**The change in volume per atom of point defects in crystals that contain molybdenum: a search for a given value**

Among 9 point defects in crystals that contain molybdenum, a crystal with a change in volume per atom of -1.23 % within 0.10 % is sought. The candidates are calculated one after another with PBE+D3(BJ) in the unnamed plane-wave code. As a starting point, the distance to the site's neighbours of each candidate, as determined in earlier calculations, is shown below.

| candidate | crystal structure | defect | mean distance to neighbours (Å) |
|---|---|---|---|
| Mo3TeSeS4 | Cm | Br-doped, cell of 45 atoms | 2.57 |
| Mo2Te3Se | P3m1 | Bi-doped, cell of 24 atoms | 2.81 |
| W2Mo2SeS7 | Cm | Sb-doped, cell of 24 atoms | 2.54 |
| MoSe2 | R3m | As-doped, −0.75% biaxial strain in the (0001) plane, cell of 36 atoms | 2.54 |
| NbMoSe4 | Pmma | S-doped, cell of 24 atoms | 2.43 |
| W3MoS8 | Pmm2 | N-doped, cell of 24 atoms | 2.00 |
| WMoSe3S | Cm | P-doped, cell of 24 atoms | 2.42 |
| Mo4Se3S5 | P3m1 | 5% As | 2.53 |
| MoS2 | P6_3/mmc | Fe-doped, +0.75% biaxial strain in the (0001) plane, cell of 24 atoms | 2.33 |

The choice of candidates was guided by earlier results for point defects in crystals that contain molybdenum, according to which those with a larger distance to the site's neighbours mostly show a larger change in volume per atom. The first crystal examined is Mo4Se3S5 with 5% As, and its change in volume per atom is -0.30 %. This result is too high, so a crystal with a smaller distance to the site's neighbours is taken next: P-doped WMoSe3S, with a distance to the site's neighbours of 2.42 Å. It gives -0.76 %. A linear estimate from the two most recent results suggests a distance to the site's neighbours of roughly 2.31 Å. The closest candidate left is Fe-doped MoS2, at 2.33 Å, which yields -0.54 %. The value for Fe-doped MoS2 does not follow the rule of thumb and lies further from the target. Other factors besides the distance to the site's neighbours must therefore play a role, and the search goes on. To lower the result, a crystal with a smaller distance to the site's neighbours is selected: N-doped W3MoS8 (2.00 Å). Its calculation yields -1.30 %. This crystal is therefore the one that was sought, and the search was concluded after four runs.